Effective hole mass across crystals that contain tellurium: locating a wanted value

This search goes through 11 crystals that contain tellurium to find one whose effective hole mass is 0.139 mₑ, within 0.020 mₑ. Candidates are run one at a time with r2SCAN+D3(BJ) in the unnamed code. For each candidate, the minimum direct gap is already available from earlier calculations. The values are as follows.

```
candidate   structure  minimum direct gap (eV)
Bi4Sb2Te9        C2/m                    0.604
ScSbTe3          P3m1                    1.049
BiSbTe3          P2/m                    0.486
In4TeSeS2        P3m1                    0.616
ScSiTe3         P-31m                    1.200
BiTeCl         P6_3mc                    1.557
Cd4Te2SeS        P3m1                    0.597
GeBiTe3         P-31m                    0.576
BiTeS2             C2                    0.940
BiTeF          P6_3mc                    1.676
Cd5Te2Se2S        R3m                    0.456
```

For crystals that contain tellurium, earlier results suggest that the effective hole mass is mostly larger when the minimum direct gap is larger. The choice of candidates follows this trend. The first candidate is ScSbTe3, and its effective hole mass comes out as 0.742 mₑ. The target lies below this result, so the search continues with BiSbTe3, which has a smaller minimum direct gap of 0.486 eV. It yields 0.129 mₑ. This is the crystal the search was looking for.